## Finding the share of Zr replaced by Hf that sets the formation energy of Zr3O (R-3c)

At which share of Zr replaced by Hf does the formation energy of Zr3O (R-3c) reach -1.5145 eV/atom, within 0.0020 eV/atom? We answer this with r2SCAN calculations in VASP 6.6.1. Calculations exist for 0, 33.3, 50, 83.3 and 100 % and for no other settings.

At 50 %, the first run gives -1.5306 eV/atom. Below target. With only one run the direction is unclear, so we test 100 %, which gives -1.5144 eV/atom. The result meets the tolerance. We stop here.